Which of 11 germanium-doped crystals that contain silicon has a substitution energy of 0.47 eV, within 0.06 eV? We calculate the substitution energy one candidate at a time with PET-OMat-S in UPET 0.3.1. Earlier calculations give the following values of change in volume per atom for the candidates:

```
candidate,crystal structure,defect,change in volume (%)
Si3Se2O4,C2,"Ge-doped, cell of 27 atoms",0.911
Ta6Ni16Si7,Fm-3m,"Ge-doped, cell of 29 atoms",0.854
Zr5Si3,P6_3/mcm,"Ge-doped, cell of 48 atoms",0.168
Si3N4,Fd-3m,"Ge-doped, cell of 28 atoms",1.532
V6GaSi,Pm-3,"Ge-doped, cell of 32 atoms",0.509
TiNb2MoSi8,C222,"Ge-doped, cell of 24 atoms",0.794
FeCo2Si,Heusler,"Ge-doped, cell of 32 atoms",0.832
ZrTi3Si8,Amm2,"Ge-doped, cell of 36 atoms",0.492
Pt2Si,I4/mmm,"Ge-doped, cell of 24 atoms",1.047
WMoSi4,Imma,"Ge-doped, cell of 36 atoms",0.501
CoCuSi4,R-3m,"Ge-doped, +4.5% biaxial strain in the (0001) plane, cell of 24 atoms",0.584
```

Earlier results for germanium-doped crystals that contain silicon show that those with a larger change in volume per atom mostly have a higher substitution energy. We use this to guide the choice.

Candidate one: Ge-doped Pt2Si. Result: 1.00 eV. That result is too high, so a crystal with a smaller change in volume per atom comes next: Ge-doped TiNb2MoSi8, whose change in volume per atom is 0.794 %. It gives 0.45 eV. At 0.45 eV, the result for Ge-doped TiNb2MoSi8 meets the target of 0.47 eV. In total we needed two runs.